Out of 14 crystals of three elements, which one comes to a mean nearest-neighbour distance of 2.0055 Å, within 0.0400 Å? We check the candidates one after another with PBEsol in Quantum ESPRESSO 7.5. Here is the known mean atomic mass for each candidate:

```
candidate	structure	mean atomic mass (u)
Li5In3O4	C2/m	36.93
MgZn3O4	Pmm2	35.56
SrCdF4	P4/nmm	46.00
HfNbN2	P-6m2	74.85
RbScSe2	R-3m	72.09
Hf2ZnSi	P4/mmm	112.61
Ta2CdO6	C2/m	63.37
NaAgO	half-Heusler	48.95
Ga4SbAs3	R3m	78.18
GaInN2	P4/mmm	53.14
VMoO5	I4mm	32.41
B2SbAs	R3m	54.58
Mg5Te3Se2	I-4m2	66.23
Hf3GeO8	Pm-3m	61.34
```

Earlier results for crystals of three elements offer a useful guide: those with a higher mean atomic mass mostly have a larger mean nearest-neighbour distance as well. First up is Hf3GeO8, and its mean nearest-neighbour distance is 2.1352 Å. That is too high, so the next pick has a lower mean atomic mass: GaInN2, at 53.14 u. It gives 2.2307 Å. The result for GaInN2 moved away from the target, against the rule of thumb, so the mean atomic mass is not all that counts. The search goes on. With the value too high, a candidate with a lower mean atomic mass follows. Li5In3O4, whose mean atomic mass is 36.93 u, gives 1.9892 Å. This crystal fits the target of 2.0055 Å, and the search ends here.